Here we search for the biaxial strain in the (11-20) plane that gives Ti5Al2C3 (R-3m) a density of 4.145 g/cm³, within 0.010 g/cm³, using SevenNet-l3i5 in SevenNet 0.13.0. Keep in mind that runs can be done at -2, -1, 0, +1 and +2 % and nowhere in between.

We start at 0 % and get 4.115 g/cm³. So far the result is too low. We know that stretching a crystal usually lowers its density, so we move to -2 % and get 4.224 g/cm³. Draw a straight line through the last two results: it hits the target near -0.6 %. The nearest setting we can use is -1 %, and it gives 4.170 g/cm³. The target of 4.145 g/cm³ lies between the results for -1 % and 0 %, yet both miss the tolerance. We therefore report -1 %, the closer one, with 4.170 g/cm³. Drawing a line between the two results, we would reach the target near -0.5 %.